For Ti2BrN (P-6m2), the biaxial strain in the (0001) plane giving a density of 5.88 g/cm³, with a tolerance of 0.02 g/cm³, was searched for. The calculations were carried out at the PBEsol level using VASP. The accessible settings are restricted to -2, -1, 0, +1 and +2 %, and no runs are possible at any other value.

The search was started at 0 %. The result was 5.98 g/cm³.

So far the result is too high. It is known that stretching a crystal usually lowers its density. Accordingly, +1 % is chosen as the next setting, and 5.88 g/cm³ is obtained. With 5.88 g/cm³ at +1 %, the target of 5.88 g/cm³ is met. The search required two runs.